Finding a crystal with the wanted change in volume per atom among lanthanum-doped crystals

Which of 12 lanthanum-doped crystals has a change in volume per atom of -1.4 %, within 0.3 %? We calculate the change in volume per atom one candidate at a time with PBEsol in VASP. Earlier calculations give the distance to the site's neighbours of each candidate, listed below.

| candidate | crystal structure | defect | mean distance to neighbours (Å) |
|---|---|---|---|
| BaScGeH | P-6m2 | La-doped, cell of 32 atoms | 2.535 |
| Sc2Si2O7 | C2/m | La-doped, cell of 33 atoms | 2.438 |
| Zr2HfTiO8 | I-4 | La-doped, cell of 48 atoms | 2.343 |
| SrB6 | Pm-3m | La-doped, cell of 56 atoms | 3.059 |
| BaB6 | Pm-3m | La-doped, cell of 28 atoms | 3.093 |
| Na2CaOF2 | P4/mmm | La-doped, +1% biaxial strain in the (001) plane, cell of 24 atoms | 2.355 |
| TiNiSn | half-Heusler | La-doped, cell of 24 atoms | 2.686 |
| SrSi2 | I4_1/amd | La-doped, cell of 30 atoms | 3.239 |
| MgZn2O3 | I-4m2 | La-doped, cell of 30 atoms | 2.263 |
| BaSrNiWO6 | F-43m | La-doped, cell of 40 atoms | 2.731 |
| Ba2ZrTiO6 | Fm-3m | La-doped, cell of 40 atoms | 2.788 |
| BaSi2 | P4_332 | La-doped, cell of 24 atoms | 3.258 |

For lanthanum-doped crystals, earlier calculations suggest that the distance to the site's neighbours and the change in volume per atom tend to move in opposite directions: a larger distance to the site's neighbours mostly means a smaller change in volume per atom. That guides which candidate to try.

To start, we calculate La-doped SrSi2 and get -0.4 %. The result is too high, so the next distance to the site's neighbours should be larger. La-doped BaSi2 has 3.258 Å. It gives -1.6 %. This crystal meets the requirement, which finishes the search after two runs.